**Target minimum direct gap of SiGeO4 (Cmmm): determination of the strain along [100] under uniaxial stress**

The strain along [100] under uniaxial stress is sought at which SiGeO4 (Cmmm) has a minimum direct gap of 5.464 eV within 0.008 eV. Each run is a GLLB-SC calculation in GPAW. The structures used here are those relaxed with PBEsol. The choice of setting is restricted to -1.6, -0.8, 0, +0.8 and +1.6 %.

A first run at 0 % yields 5.372 eV. Too low. One run gives no direction, so a second is made at +1.6 %: 5.294 eV. By a straight line through the last two results, the target lies at about -1.89 %. Run at the nearest setting, -1.6 %: 5.461 eV. The result is within the tolerance, so the search stops here, after three runs.